This page records a search among 10 crystals of space group P4_12_12 for a volume per atom of 7.4 Å³, within 0.6 Å³. Each candidate is calculated in turn with r2SCAN in VASP 6.6.1.

The table below gives the known mean atomic mass of every candidate.

| candidate | mean atomic mass (u) |
|---|---|
| TiO2 | 26.62 |
| HgP4 | 64.90 |
| PbH2 | 69.74 |
| PbF2 | 81.73 |
| LiAlO2 | 16.48 |
| GeO2 | 34.88 |
| ZnP4 | 37.86 |
| GeS2 | 45.58 |
| GeTe2 | 109.28 |
| CO2 | 14.67 |

Previous calculations on crystals of space group P4_12_12 mostly show a larger volume per atom for those with a higher mean atomic mass. The search was guided accordingly.

For TiO2, the first candidate, a volume per atom of 24.3 Å³ is calculated. With the result above the target, CO2 is calculated next, as its mean atomic mass of 14.67 u is lower. This yields 7.5 Å³. Since the result lies within the tolerance of the target, the search among the crystals is ended here, after two runs.